## Screening elemental crystals by Fermi velocity

Which of 8 elemental crystals has a Fermi velocity of 8.971 ×10⁵ m/s, within 0.400 ×10⁵ m/s? The Fermi velocity is calculated with PBE+D3(BJ) in VASP, one candidate at a time. The table lists the volume per atom for each candidate, taken from earlier calculations.

| candidate | structure | volume per atom (Å³) |
|---|---|---|
| Ca | fcc | 40.165 |
| Cs | fcc | 110.680 |
| In | I4/mmm | 26.078 |
| Al | fcc | 15.777 |
| As | Pm-3m | 19.518 |
| Bi | hcp | 30.206 |
| Te | C2/m | 31.351 |
| Bi | bcc | 30.021 |

Earlier results for elemental crystals show that a larger volume per atom mostly goes with a lower Fermi velocity. This guides the choice.

The search starts with Ca, which gives 3.575 ×10⁵ m/s. Since the result lies below the target, Al comes next, with a smaller volume per atom of 15.777 Å³. Its value is 14.258 ×10⁵ m/s. Linear estimate: a volume per atom of about 27.847 Å³. Nearest remaining candidate: In, at 26.078 Å³, giving 14.911 ×10⁵ m/s. Against the rule of thumb, In lands further from the target. The volume per atom alone does not decide the outcome, and the search continues. Since the result lies above the target, Te comes next, with a larger volume per atom of 31.351 Å³. Its value is 8.955 ×10⁵ m/s. The search ends here. This crystal meets the target of 8.971 ×10⁵ m/s.